Question: which of these 12 crystals that contain silicon reaches a minimum direct gap of 0.94 eV, within 0.20 eV? We answer it with LDA in GPAW, one candidate per run.

For each candidate, the mean nearest-neighbour distance is known from earlier work. Here are the values.

| candidate | mean nearest-neighbour distance (Å) |
|---|---|
| MgSiN2 (Pna2_1) | 1.817 |
| Si3GeO8 (Pmmm) | 1.780 |
| ZrSiGe2O8 (Cmm2) | 1.844 |
| TaAlSi2O8 (I-4m2) | 1.680 |
| SiSe2 (P3_221) | 2.290 |
| SiC3 (P-4m2) | 1.676 |
| Si7Ge (P-43m) | 2.348 |
| SiGe11 (P3m1) | 2.423 |
| Zr3Si5C8 (P-4) | 1.939 |
| Si2Ge (Imm2) | 2.355 |
| SiSe2 (P6_222) | 2.289 |
| ScAuSi (half-Heusler) | 2.629 |

This rule holds for crystals that contain silicon in earlier results: if the mean nearest-neighbour distance is larger, the minimum direct gap is mostly smaller. It guides the search. For SiC3, the first candidate, the minimum direct gap is 1.69 eV. The result is too high, so we go to a larger mean nearest-neighbour distance. The next candidate is ZrSiGe2O8 (mean nearest-neighbour distance 1.844 Å). We get 2.41 eV. Against the rule of thumb, ZrSiGe2O8 moves us away from the target. The mean nearest-neighbour distance is clearly not all that counts. The search continues. Since the result exceeds the target, SiSe2 (P6_222) follows, with a larger mean nearest-neighbour distance of 2.289 Å, and yields 0.94 eV. The search ends here, after three runs. This is the crystal we looked for.